The task is to find the share of Ba replaced by Sr at which BaO (NiAs type) has a lattice parameter a of 3.791 Å, to within 0.010 Å. The calculations use MACE-MPA-0 in MACE. Calculations are available only at the following settings: 0, 33.3, 66.7, 83.3 and 100 %.

We begin at 100 %, where the calculation gives 3.590 Å. Run one used an extreme setting and fell short of the target. With only one direction left to try, 66.7 % came next and gave 3.699 Å. The last two results, joined by a straight line, reach the target at about 39 %. Taking the nearest available setting, 33.3 %, gives 3.790 Å. The value is within the tolerance, which completes the search after three runs.